The task: find the biaxial strain in the (0001) plane at which Ru (hcp) has an in-plane stress of -12.3 GPa, give or take 1.0 GPa. Each trial is an r2SCAN calculation run in GPAW 26.7.0. The available settings are limited to -1.6, -0.8, +0.8 and +1.6 %.

We start at -0.8 %. The result is -5.7 GPa. So far the result is too high. Here it helps that more stretching needs more tensile stress. Following that, we move to -1.6 %, which gives -11.9 GPa. That is close enough to the target of -12.3 GPa, and we can stop.